Finding the strain along [001] under uniaxial stress that gives Sc2Ni2Sn (P4/mbm) a chosen volume per atom

This example asks at which strain along [001] under uniaxial stress the volume per atom of Sc2Ni2Sn (P4/mbm) equals 17.27 Å³, to within 0.01 Å³. We answer it by calculations in VASP 6.6.1 with PBE. Calculations are available only at the following settings: -1.5, -0.75, 0, +0.75 and +1.5 %.

At +1.5 %, the first calculation gives 17.31 Å³. The value so far is too high. Since stretching a crystal usually gives it more volume, the next setting should lie on the side this indicates, so we try 0 %. It gives 17.23 Å³. A linear estimate from the last two runs puts the target at about +0.75 %. The nearest setting we can use is +0.75 %, and it gives 17.27 Å³. The result lies within the tolerance, so no further runs are needed.